# Determining the biaxial strain in the (0001) plane that yields a target mean nearest-neighbour distance in AlBN2 (P3m1)

The aim is to determine the biaxial strain in the (0001) plane at which the mean nearest-neighbour distance of AlBN2 (P3m1) reaches 1.657 Å to within 0.001 Å. The question is addressed through calculations with PBE in VASP 6.6.1. Runs were possible at -4.5, -3, -1.5 and 0 % only, and the discussion below is confined to these settings.

A first run is made at 0 %, yielding 1.665 Å.

At -1.5 %, the calculation gives 1.657 Å. This setting was selected because the preceding value was too high and because stretching a crystal usually moves its atoms apart. This is sufficiently close to the target value of 1.657 Å, and the search ends here.